### Which biaxial strain in the (0001) plane gives GeO2 (P3_221) the volume per atom we want?

Using SevenNet-0 in SevenNet 0.13.0, I look for the biaxial strain in the (0001) plane at which the volume per atom of GeO2 (P3_221) equals 14.521 Å³, within 0.030 Å³. For this exercise, runs are possible at 0, +1, +2 and +3 % only.

The first calculation is at +2 %. It gives 14.753 Å³. The value so far is too high. Since stretching a crystal usually gives it more volume, I know which side to search on, and I try 0 % next. It gives 14.317 Å³.

Drawing a straight line through the last two results, I expect the target near +0.9 %. I run the closest available setting, +1 %, and get 14.536 Å³. That meets the target: at +1 %, the result is 14.536 Å³, after three runs in total.